A search over biaxial strain in the (010) plane for a chosen band gap of BaZrS3 (Pnma)

This search concerned the biaxial strain in the (010) plane needed for BaZrS3 (Pnma) to reach a band gap of 0.54 eV, within 0.03 eV. The band gap was calculated with PBE, using VASP 6.6.1. The calculations were restricted to the settings -4.5, -3, -1.5 and 0 %, and no other values were accessible.

A first run was made at 0 % and gave 1.06 eV.

Since the first run was at the limit of the range and gave too high a value, every remaining candidate lay on one side of it. The following run used -1.5 % and returned 0.98 eV.

The change had been in the right direction but too small, so -4.5 % was tried next and gave 0.55 eV.

The search was therefore finished, having reached 0.54 eV within the tolerance.

For reference, the runs were gathered in the following table in chronological order.

| strain (%) | band gap (eV) |
|---|---|
| 0 | 1.06 |
| -1.5 | 0.98 |
| -4.5 | 0.55 |